The question was which of 14 crystals of space group P3m1 had a mean nearest-neighbour distance of 2.722 Å, within 0.040 Å. The mean nearest-neighbour distance was calculated for one candidate at a time with rev-vdW-DF2 in VASP.

Each candidate's mean atomic mass had been known before the search and is given here.

```
candidate,mean atomic mass (u)
V2Si3Sn2C3,46.0
Zn2SnTeSe2,89.2
Hf2Si4Ge3C3,60.3
Sb4NCl,89.4
Sn4Te6SeS,112.6
AlInBN3,32.4
Zr2Sn3Se5S5,72.9
ScGaGe2Se5,72.8
W3MoTe4S4,107.2
HfSn2Se3S3,83.2
Pd4SnTe5Se5,105.1
TaWTe2Se2,129.7
ScGa2BN4,31.4
Ga3In5S8,65.0
```

In earlier results for crystals of space group P3m1, those with a higher mean atomic mass tended to have a larger mean nearest-neighbour distance. Candidates were chosen with this in mind.

1. The search began with Hf2Si4Ge3C3, which gave 2.122 Å.
2. Since the value fell short of the target, the next candidate was Sn4Te6SeS, with a higher mean atomic mass of 112.6 u. Its result was 2.994 Å.
3. From the last two results, a straight line gave a mean atomic mass of about 96.3 u for the target. Sb4NCl, at 89.4 u, was the nearest remaining crystal and gave 2.731 Å.

This crystal matched the target of 2.722 Å, and the search was ended after three runs.